**Maximum zone-centre phonon frequency without LO shift of Mg3SeS2 (P-3m1) as a function of biaxial strain in the (11-20) plane**

For Mg3SeS2 (P-3m1), which biaxial strain in the (11-20) plane gives a maximum zone-centre phonon frequency without LO shift of 383.15 cm⁻¹ within 1.00 cm⁻¹? Calculations with LDA in VASP 6.6.1 decide. Runs can be made only at -2, -1, 0, +1 and +2 %.

First run, at 0 %: 372.50 cm⁻¹.
Since the value is too low and one run cannot show the direction, the next run is at -1 %. It gives 377.57 cm⁻¹.
The linear estimate is about -2.1 %, and the nearest setting available is -2 %. It gives 383.22 cm⁻¹.
This is within the tolerance, and the search ends.